Which biaxial strain in its plane gives MoTe2 (single layer) a band gap of 1.25 eV, to within 0.01 eV? LDA runs in CP2K settle this. The accessible settings are limited to -1, -0.5, 0, +0.5 and +1 %.

First run: 0 %, giving 1.16 eV. The result falls short of the target. A second run, at -0.5 %, shows the direction and gives 1.20 eV. A straight line through the last two runs reaches the target at about -1.12 %. The nearest available setting is -1 %, which gives 1.25 eV. That is within the tolerance. The search stops here, after three runs.